**Finding the biaxial strain in the (0001) plane that gives MnCdO2 (R-3m) a chosen density**

At which biaxial strain in the (0001) plane does the density of MnCdO2 (R-3m) reach 6.603 g/cm³, within 0.010 g/cm³? Calculations with PBE in VASP answer this. A run can be set up at 0, +0.75, +1.5 and +2.25 %, but not at any other setting.

A first run at +0.75 % gives 6.634 g/cm³. The current result is too high, and stretching a crystal usually lowers its density. The search therefore continues with +2.25 %, which gives 6.538 g/cm³. Drawing a straight line through the last two results puts the target near +1.23 %. The next run is at +1.5 %, the nearest setting available, and gives 6.585 g/cm³. No available setting meets the target. The neighbouring settings +0.75 % and +1.5 % give results on either side of 6.603 g/cm³, but both miss the tolerance. Closest is +1.5 %, at 6.585 g/cm³. Linear interpolation puts the target at about +1.22 %.